Selection among point defects in crystals that contain arsenic by change in volume per atom

The aim is to identify, among 13 point defects in crystals that contain arsenic, a crystal whose change in volume per atom is 1.131 % within 0.100 %. Candidates are calculated sequentially with GFN1-xTB, using tblite 0.8.0. The table below lists the distance to the site's neighbours of each candidate, taken from earlier calculations.

```
candidate	crystal structure	defect	mean distance to neighbours (Å)
Al4AsP3	Pm	25% Zn	2.55
Al5GaAs2P4	P3m1	20% Zn	2.55
Ga5As4P	I-4	Sn-doped, cell of 30 atoms	2.69
Al4GaAs5	Imm2	S-doped, cell of 30 atoms	2.45
Al6SbAsP4	Cm	S-doped, cell of 36 atoms	2.42
AlGa4As2P3	Imm2	12.5% Ge	2.52
Al6As5P	Pm	Mg-doped, cell of 24 atoms	2.49
GaAlAs2	P-4m2	Sn-doped, cell of 32 atoms	2.70
In5As4P	Cm	6.67% Zn	2.53
Al3Ga2AsP4	R3m	Zn-doped, cell of 30 atoms	2.54
AlIn4As2P3	R3m	Se-doped, cell of 30 atoms	2.68
Ga3AlAs4	P-43m	Sn-doped, cell of 32 atoms	2.71
In4As3P	P-4m2	Be-doped, cell of 32 atoms	2.26
```

Within point defects in crystals that contain arsenic, earlier results associate a larger distance to the site's neighbours mostly with a larger change in volume per atom, which guides the choice.

The first calculation, for In5As4P with 6.67% Zn, gives −0.355 %. Since the value falls short of the target, the search moves to a larger distance to the site's neighbours and takes Sn-doped Ga5As4P (2.69 Å). Its result is 1.192 %. The value is within the tolerance of the target, so this is the crystal that was looked for, and two runs were needed.